Our aim was to identify, among 12 crystals of space group Cmmm, a crystal with a longitudinal speed of sound of 5.6 km/s to within 0.1 km/s. Each candidate's longitudinal speed of sound was calculated in turn with PET-OMAD-S in UPET 0.3.1.

Previous calculations provide the volume per atom for all candidates, which are summarised in the table that follows.

| candidate | volume per atom (Å³) |
|---|---|
| Li5Mg3 | 19.9 |
| BaHfInSi2 | 23.4 |
| TiSi | 14.1 |
| BaHfInGe2 | 24.3 |
| TiMoS4 | 18.3 |
| AgMo | 15.7 |
| TiMo | 15.4 |
| HfV2Si3 | 14.1 |
| YVAl6 | 16.7 |
| Pt4SiGe | 15.8 |
| HfSi2SnO8 | 10.0 |
| WMoSi2Ge2 | 14.1 |

For crystals of space group Cmmm, previous results indicate that the longitudinal speed of sound tends to be lower where the volume per atom is larger, and the choice of the next candidate followed this trend. Our starting point was Pt4SiGe, for which the calculation gave 4.2 km/s. This is too low, so we turned next to a crystal with a smaller volume per atom, namely HfSi2SnO8, whose volume per atom is 10.0 Å³. It gave 7.9 km/s. The result was too high. We therefore chose a candidate with a larger volume per atom, AgMo with 15.7 Å³, and obtained 5.0 km/s. That was lower than wanted, so the search continued with HfV2Si3, which has a smaller volume per atom at 14.1 Å³. Its result was 5.6 km/s. The search therefore stopped with this crystal as the one being looked for.